Finding the biaxial strain in the (110) plane that gives SiC (zinc blende) the wanted volume per atom

Task: find the biaxial strain in the (110) plane at which the volume per atom of SiC (zinc blende) reaches 10.44 Å³, within 0.01 Å³. We answer this with PET-MAD-S 1.6 calculations in UPET 0.3.1. Pick the setting from this list: 0, +0.5, +1 and +1.5 %. Other values cannot be run.

We start at +1 %. The result is 10.52 Å³. The current value is too high. Because stretching a crystal usually gives it more volume, the next setting is 0 %. This run gives 10.34 Å³. A straight line through the last two runs reaches the target at about +0.56 %. The nearest available setting is +0.5 %. It gives 10.43 Å³. This lies within the tolerance. The search took three runs.